The task is to determine the biaxial strain in its plane at which the maximum zone-centre phonon frequency without LO shift of SnS2 (single layer) reaches 341.5 cm⁻¹, within 2.0 cm⁻¹. This is addressed by calculations with r2SCAN in VASP. Only the following settings can be evaluated: 0, +1.5, +3 and +4.5 %.

The search begins at 0 %, which gives 361.5 cm⁻¹. The first run used the setting at one end of the available range, and its result was too high. Only settings on one side therefore remain, and the next run uses +1.5 %. It gives 350.7 cm⁻¹.

Using a linear estimate from the last two runs, the target lies at about +2.8 %. The nearest available setting, +3 %, gives 340.1 cm⁻¹. This meets the tolerance, and the search is complete after three runs.

The runs described above are listed below in the order in which they were made.

```
strain (%)  max. phonon at Γ, no LO shift (cm⁻¹)
0                                          361.5
1.5                                        350.7
3                                          340.1
```